Our question is this: which pressure brings the density of Sr2HfSnO6 (P4/m) to 6.817 g/cm³, to within 0.030 g/cm³? To find out, we run calculations with RPBE in VASP. One practical point before we go on: calculations can be done only at 0, 4, 8 and 12 GPa.

At 0 GPa, the first calculation gives 6.634 g/cm³. The current result is too low. We can use what we know, namely that pressure raises the density, to pick 4 GPa as the next setting. It gives 6.821 g/cm³. Good, that lies within the tolerance of the target value. The search ends here.